**Finding the strain along [0001] under uniaxial stress that gives MoGeC2 (P3m1) a target volume per atom**

I searched for the strain along [0001] under uniaxial stress at which the volume per atom of MoGeC2 (P3m1) comes to 12.41 Å³, with a tolerance of 0.01 Å³, running PBEsol in the unnamed plane-wave code. My runs are limited to 0, +1.5, +3 and +4.5 %, with nothing in between.

My first run was at 0 %, which gives 12.26 Å³. The current value is too low. I went to +1.5 % because stretching a crystal usually gives it more volume, and that run returned 12.34 Å³. From a linear estimate on the last two runs, the target should be at about +2.8 %. I went with +3 %, the nearest option, and it gives 12.42 Å³. This is close enough to 12.41 Å³, so no further runs were needed.